Question: at which pressure does the volume per atom of LuYSi2O7 (C2) reach 12.452 Å³, within 0.030 Å³? Calculations with PET-OMat-S in UPET 0.3.1 answer it. The accessible settings are limited to 0, 1.5, 3, 4.5 and 6 GPa.

At 0 GPa the first run gives 12.992 Å³. The result so far is too high. As pressure lowers the volume per atom, the search moves to 1.5 GPa, which yields 12.856 Å³. A straight line through the last two runs reaches the target at about 6.0 GPa. The nearest available setting is 6 GPa, which gives 12.469 Å³. The target 12.452 Å³ is met within the tolerance, and the search ends.